Which of the crystals that contain silicon has the target maximum zone-centre phonon frequency without LO shift?

We look for a crystal with a maximum zone-centre phonon frequency without LO shift of 427.61 cm⁻¹, give or take 20.00 cm⁻¹, among 12 crystals that contain silicon. The maximum zone-centre phonon frequency without LO shift is computed for one candidate after another, with SevenNet-l3i5 in SevenNet 0.13.0.

For every candidate, the mean atomic mass is known in advance. Here they are:

| candidate | structure | mean atomic mass (u) |
|---|---|---|
| Co4SiGe3 | Cm | 60.2 |
| SiPbO4 | F-43m | 49.9 |
| Gd2MnFeSi2 | P-4m2 | 80.2 |
| Mn2SiGe | P2_1 | 52.6 |
| Sc2ZrSiO7 | Cm | 29.2 |
| Ni6Ru2Si3Ge | Pm | 59.3 |
| HfSiSn2O8 | P2/m | 47.7 |
| SiGeSnN4 | P2_1/m | 39.4 |
| SiGe | Pmma | 50.4 |
| TiNbVSi6 | P2 | 40.0 |
| Ta6AlSi | Pm-3 | 142.6 |
| TaSiC2 | P-4m2 | 58.3 |

Earlier results for crystals that contain silicon show that those with a higher mean atomic mass mostly have a lower maximum zone-centre phonon frequency without LO shift, which helps choose where to look next. Our first calculation is for Sc2ZrSiO7 and gives 990.41 cm⁻¹. Being too high, this points towards a higher mean atomic mass. The candidate Gd2MnFeSi2, with a mean atomic mass of 80.2 u, gives 363.80 cm⁻¹. Below the target. Ni6Ru2Si3Ge has a lower mean atomic mass, 59.3 u, and gives 392.94 cm⁻¹. A linear estimate based on the last two results gives a mean atomic mass of roughly 34.4 u. Among those left, SiGeSnN4 is closest at 39.4 u. Its result is 925.04 cm⁻¹. From a straight line through the last two results, the target lies at a mean atomic mass of about 58.0 u. The best match left is TaSiC2, with 58.3 u, and it gives 724.49 cm⁻¹. No candidate left to try has a mean atomic mass between 58.3 u and 59.3 u, which is where the results so far and the search rule place the wanted crystal. The search therefore ends without finding it. For reference, the closest value was 392.94 cm⁻¹, for Ni6Ru2Si3Ge.